Mean nearest-neighbour distance of GaSe (P6_3mc) as a function of number of layers

Target: a mean nearest-neighbour distance of 2.4544 Å (tolerance 0.0005 Å) for GaSe (P6_3mc), adjusted through the number of layers. Method: MACE-MPA-0+D3(BJ), MACE 0.3.16. The computed settings are restricted to 1, 2, 3 and 4 layers.

The search starts at 2 layers, with a result of 2.4575 Å.

The result lies above the target. A second run at 3 layers, needed to establish the direction, gives 2.4547 Å. This is within the tolerance, and the search ends after two runs.